Candidate search for a given band gap among crystals that contain sulfur

Which of 15 crystals that contain sulfur has a band gap of 0.83 eV, within 0.10 eV? The band gap is calculated with HSE06 in VASP for one candidate at a time. Structures: relaxed with r2SCAN prior to these calculations.

The mean atomic mass of each candidate is already known:

| candidate | structure | mean atomic mass (u) |
|---|---|---|
| Cs2LiVS4 | Fddd | 56.49 |
| BaZrS3 | cubic perovskite | 64.95 |
| WSO2 | Cmmm | 61.97 |
| GaCd2AgSe2S2 | Fmm2 | 78.06 |
| Sn2Pb2Se3S | I4/mmm | 115.10 |
| ZrTiS4 | P-4m2 | 44.56 |
| Zn2BeSe2S | Imm2 | 54.96 |
| Ag2HgSnSe2S2 | Amm2 | 94.64 |
| AlCuS2 | R-3m | 38.66 |
| TiSeS | C2 | 52.97 |
| Mg6SeS5 | P-62m | 32.09 |
| Zr3HfSe4S4 | C2 | 74.69 |
| TaSnS2 | P6_3/mmc | 90.94 |
| Sn4Se3S5 | R3m | 72.67 |
| Zr2Sn2SeS7 | Cm | 60.27 |

Guide for the choice: in earlier results on crystals that contain sulfur, those with a higher mean atomic mass mostly had a smaller band gap.

Zn2BeSe2S is calculated first: 3.20 eV. Above target. Ag2HgSnSe2S2, whose mean atomic mass is higher at 94.64 u, gives 0.66 eV. A straight line through the last two results puts the target at a mean atomic mass of about 91.98 u. Nearest among those left: TaSnS2 (90.94 u), giving 0.00 eV. Against the rule of thumb, TaSnS2 lies further from the target. So mean atomic mass does not decide alone. The search goes on. With the result below the target, the next choice is Zr3HfSe4S4, which has a lower mean atomic mass of 74.69 u. Its result is 0.88 eV. This crystal matches the target of 0.83 eV. The search ends after four runs.